The biaxial strain in the (110) plane required for the mean nearest-neighbour distance of Ga2BiAs (P-4m2) to reach 2.584 Å, within a tolerance of 0.001 Å, is located by a series of PBE runs in GPAW. The accessible settings were limited to -2.25, -1.5, -0.75 and 0 %, and no intermediate values were considered.

At 0 %, a value of 2.604 Å is obtained. The value obtained so far was too high. Since stretching a crystal usually moves its atoms apart, the search was moved to -0.75 %, where 2.598 Å was obtained.

A straight line through the last two runs reaches the target at about -2.50 %. The nearest available setting, -2.25 %, gives 2.584 Å. This result is within the tolerance, so the search was concluded.